**Which biaxial strain in its plane brings Mo3TeS5 (single layer) to the set minimum direct gap**

The question is at which biaxial strain in its plane the minimum direct gap of Mo3TeS5 (single layer) comes to 1.638 eV, within 0.020 eV. It is settled by PBE calculations run in FLEUR MaX-R8.1. Geometries come from an earlier relaxation with PBEsol. Runs are possible only at 0, +0.5, +1 and +2 %.

First run at 0 % gives 1.689 eV. Result too high at the extreme setting used first. Only one side is left to try, starting with +0.5 %: 1.634 eV. This is within the tolerance, so the search ends.